Calculations with PBEsol in Quantum ESPRESSO 7.5 are used to determine the share of Si replaced by Ti at which the mean nearest-neighbour distance of SiO2 (P3_121) equals 1.6424 Å, within 0.0090 Å. Calculations are available only at the following settings: 0, 33.3, 66.7 and 100 %.

At 66.7 %, the first run yields 1.7060 Å.

Too high so far. The direction cannot be inferred from a single run, so the next run is at 100 %, with a result of 1.8071 Å.

A linear estimate based on the last two runs points to about 46 %, and the nearest available setting, 33.3 %, yields 1.6460 Å.

This is within the tolerance, and the search was stopped after three runs.